The task is to find, among 11 crystals of space group P3m1 that contain nitrogen, a crystal whose minimum direct gap is 2.420 eV to within 0.070 eV. Candidates are computed one by one with AM05 in VASP 6.6.1. The mean nearest-neighbour distance of each candidate is known from earlier calculations and is listed below.

| candidate | mean nearest-neighbour distance (Å) |
|---|---|
| YAlInN3 | 2.234 |
| ScAlInN3 | 2.170 |
| AlGa2N3 | 1.917 |
| AlIn2N3 | 2.018 |
| YAlBN3 | 1.788 |
| AlBN2 | 1.641 |
| ScAl4BN6 | 1.824 |
| YAl4BN6 | 1.839 |
| ScAlN2 | 1.940 |
| Al4GaBN6 | 1.811 |
| Al2GaB3N6 | 1.659 |

Earlier results for crystals of space group P3m1 that contain nitrogen show that those with a larger mean nearest-neighbour distance mostly have a smaller minimum direct gap. This guides the choice of the next candidate.

The search begins with Al2GaB3N6, which gives 3.694 eV. The value exceeds the target, so we turn to a crystal with a larger mean nearest-neighbour distance. For YAl4BN6, at 1.839 Å, the result is 2.091 eV. A linear estimate based on the last two results suggests a mean nearest-neighbour distance of about 1.802 Å. We therefore calculate Al4GaBN6, whose mean nearest-neighbour distance of 1.811 Å is the nearest remaining, and find 3.589 eV. That is too high, so next we take a crystal with a larger mean nearest-neighbour distance: ScAl4BN6, whose mean nearest-neighbour distance is 1.824 Å. It gives 2.360 eV. That matches 2.420 eV within the tolerance, so this crystal is the one sought, found after four runs.